This section looks for the strain along [100] under uniaxial stress at which Rb2SrPbBr6 (P2_1/c) has a volume per atom of 39.541 Å³. A deviation of 0.040 Å³ is allowed. The calculations use PET-OMat-S in UPET 0.3.1. Runs are possible only at the following settings: -3.6, -2.4, -1.2 and 0 %.

A first run is made at -3.6 %. It gives 39.294 Å³. So far the result is too low. Since stretching a crystal usually gives it more volume, the next setting should be -1.2 %. The run with -1.2 % gives 39.781 Å³. The last two runs define a straight line. This line reaches the target at roughly -2.4 %. The run at the nearest setting, -2.4 %, gives 39.542 Å³. This result is within the tolerance of the target. The search ends here.